**The minimum direct gap of crystals that contain sulfur and the choice of a crystal**

Which of 10 crystals that contain sulfur reaches a minimum direct gap of 1.95 eV, within 0.05 eV, is settled by calculation. With r2SCAN in VASP, the candidates are treated one at a time. A word on the structures: they were relaxed with PBEsol before the calculations reported here.

The mean atomic mass is already known for all candidates. It is listed in the following table.

| candidate | structure | mean atomic mass (u) |
|---|---|---|
| Cd3HgS4 | P-43m | 83.26 |
| Na2LiS3 | Amm2 | 24.85 |
| Cd3Hg2Se3S2 | R3m | 103.94 |
| ZnS | P6_3mc | 48.72 |
| CuBS2 | I-42d | 34.62 |
| Zn2SO | P4/mmm | 44.70 |
| ZnPbSeS | R3m | 95.90 |
| SnS | Cmcm | 75.38 |
| Zn4SiS6 | Cc | 43.81 |
| Mg5TeS4 | R3m | 37.74 |

In earlier results for crystals that contain sulfur, the crystals whose mean atomic mass is higher mostly have a minimum direct gap that is smaller. This trend guides the choice.

Starting with Cd3Hg2Se3S2, we find a minimum direct gap of 0.21 eV.

Since the value is too low, the next candidate is Mg5TeS4, with a lower mean atomic mass of 37.74 u. Its result is 1.76 eV.

A straight line through the last two results puts the target at a mean atomic mass of about 29.63 u. Of the remaining candidates, Na2LiS3 comes nearest, at 24.85 u, and it gives 1.96 eV.

The result meets the target of 1.95 eV within the tolerance, and this crystal is the one sought.